For GaN (wurtzite), the strain along [11-20] under uniaxial stress is varied until the minimum direct gap comes to 3.148 eV within 0.005 eV. Method: HSE06@PBE, program: GPAW 26.7.0. The crystal structures had been relaxed beforehand with PBEsol. Only the settings 0, +0.5, +1 and +1.5 % are available for calculation.

The search begins at 0 %, which gives 3.207 eV.

Since the first run, at the outermost setting, came out too high, the search is confined to the settings on one side of it. The next run, at +1 %, gave 3.145 eV.

This falls within the tolerance, so no further settings were tried.

The interpolated setting for 3.148 eV is about +0.952 %.